PET-MAD-S 1.6+D3(BJ) calculations in UPET 0.3.1 are used to find the share of Te replaced by S at which the density of Sb4Te3Se3 (C2/m) equals 5.3 g/cm³ to within 0.1 g/cm³. Runs are available at 0, 33.3, 66.7 and 100 % and at no other settings.

The search opens with a run at 66.7 %, which gives 5.6 g/cm³.

This is too high. With a single run we cannot tell which direction to move, so a second run is made at 33.3 %. It gives 5.9 g/cm³.

The last step went the wrong way, so the next run is at 100 %, on the other side. It gives 5.3 g/cm³.

The result is close enough to the target of 5.3 g/cm³, and no further runs are needed.